### Searching among crystals of space group P1 for a given density

The task is to find, among 12 crystals of space group P1, a crystal whose density is 2.98 g/cm³ within 0.30 g/cm³. Each candidate is calculated in turn with PBE, using VASP. We start from the following table, which gives the known mean atomic mass of each candidate.

```json
[
  {"candidate": "Ag7Sn5", "mean atomic mass (u)": 112.39},
  {"candidate": "Mg12H", "mean atomic mass (u)": 22.51},
  {"candidate": "Mg5ZnS6", "mean atomic mass (u)": 31.61},
  {"candidate": "DyAgH2", "mean atomic mass (u)": 68.10},
  {"candidate": "CdSb2O4", "mean atomic mass (u)": 59.99},
  {"candidate": "ScAl3N4", "mean atomic mass (u)": 22.74},
  {"candidate": "I", "mean atomic mass (u)": 126.90},
  {"candidate": "Mg2CdTe3", "mean atomic mass (u)": 90.64},
  {"candidate": "Ba2ZnP2", "mean atomic mass (u)": 80.40},
  {"candidate": "ZnCd2S3", "mean atomic mass (u)": 64.40},
  {"candidate": "ScAsS", "mean atomic mass (u)": 50.65},
  {"candidate": "P4C", "mean atomic mass (u)": 27.18}
]
```

In earlier results for crystals of space group P1, those with a higher mean atomic mass have mostly had a higher density, so we choose candidates with this in mind.

We begin with ScAsS, and its density is found to be 3.98 g/cm³.

To bring the value down, we move to P4C, whose mean atomic mass of 27.18 u is lower. Its result is 2.02 g/cm³.

The straight line through the last pair of results reaches the target at a mean atomic mass of about 38.68 u. We therefore take Mg5ZnS6, whose mean atomic mass is 31.61 u, and find 2.96 g/cm³.

This is the crystal that meets the target of 2.98 g/cm³, and we stop after three runs.